# Looking through point defects in crystals that contain silicon for the right maximum gap near the Fermi level

To find which of 13 point defects in crystals that contain silicon has a maximum gap near the Fermi level within 0.10 eV of 3.13 eV, I calculated the candidates in turn with LDA, using CP2K.

Earlier calculations give the distance to the site's neighbours for each candidate, as follows:

| candidate | crystal structure | defect | mean distance to neighbours (Å) |
|---|---|---|---|
| SiGeO4 | Cmmm | Al-doped, cell of 24 atoms | 1.86 |
| SiSn | R3m | 6.67% Sb | 2.61 |
| Zr2SiGeO8 | P-4m2 | Sb-doped, cell of 24 atoms | 1.97 |
| Si7GeC8 | R3m | 12.5% N | 1.90 |
| Si9Ge | R3m | Bi-doped, cell of 40 atoms | 2.59 |
| SiGe2 | F222 | 5% As, −1% biaxial strain in the (110) plane | 2.43 |
| ZnSiN2 | R3m | S-doped, cell of 28 atoms | 2.08 |
| SiGe3 | R3m | As-doped, cell of 28 atoms | 2.48 |
| SiO2 | P4_2/mnm | F-doped, cell of 24 atoms | 1.95 |
| Si6Ge5C | Cm | 20% P | 2.28 |
| Si3Ge3N8 | Pm | O-doped, cell of 28 atoms | 1.84 |
| Si3Ge5 | P3m1 | Al-doped, cell of 32 atoms | 2.40 |
| SiGe6 | Cm | Al-doped, cell of 28 atoms | 2.43 |

For point defects in crystals that contain silicon, previous results suggest that a larger distance to the site's neighbours tends to mean a smaller maximum gap near the Fermi level, and I picked candidates accordingly.

The first candidate was F-doped SiO2. Its maximum gap near the Fermi level is 4.52 eV. That was too high. I tried Si6Ge5C with 20% P next, with a distance to the site's neighbours of 2.28 Å, which is larger, and found 0.24 eV. A linear estimate from the two latest results gives a distance to the site's neighbours near 2.06 Å. I picked S-doped ZnSiN2, whose distance to the site's neighbours of 2.08 Å is closest, and found 0.91 eV. As the last result was too low, the search moved to a smaller distance to the site's neighbours and took Sb-doped Zr2SiGeO8 (1.97 Å), giving 3.12 eV. That makes this the crystal I was after, matching 3.13 eV closely enough.